The aim was to find which of 12 crystals of space group P4/m had a minimum direct gap of 3.949 eV, within 0.080 eV. The minimum direct gap was calculated for one candidate at a time with PBEsol in VASP 6.6.1. The table below lists the formation energy of each candidate, taken from earlier calculations.

\begin{tabular}{lr}
\hline
candidate & formation energy (eV/atom) \\
\hline
HfSnPb2O6 & -2.080 \\
Cs2SnPbBr6 & -1.386 \\
Cs2SnPbI6 & -1.152 \\
Cs2ZnSnI6 & -1.087 \\
Li2ZrWO6 & -2.516 \\
Cs2SnPbCl6 & -1.519 \\
Sr2HfSnO6 & -2.928 \\
Li2WSiO6 & -2.296 \\
Cs2GeSnI6 & -1.067 \\
Li2WPbO6 & -1.683 \\
Sr2ZrPbO6 & -2.591 \\
Na2TaNbO6 & -2.661 \\
\hline
\end{tabular}

The choice was guided by earlier results for crystals of space group P4/m, in which a higher formation energy mostly went with a smaller minimum direct gap.

The first candidate was Cs2ZnSnI6, with a minimum direct gap of 1.283 eV. This was too low, so a crystal with a lower formation energy came next: Sr2HfSnO6, whose formation energy was −2.928 eV/atom. It gave 3.945 eV. Its result matched 3.949 eV within the tolerance, which made it the crystal looked for.